The question for ZnWO4 (P2/c) is this: at which strain along [100] under uniaxial stress does its density come to 7.906 g/cm³, within 0.004 g/cm³? Calculations with PBEsol in VASP will tell us. We should keep in mind that runs are possible only at -1.5, -0.75, 0, +0.75 and +1.5 %.

The search opens with a run at −0.75 %, which gives 7.926 g/cm³. To correct a value that is too high, we use the fact that stretching a crystal usually lowers its density. It points to 0 % as the next setting, for which we find 7.905 g/cm³. The result therefore lies close enough to the target of 7.906 g/cm³, and we stop after two runs.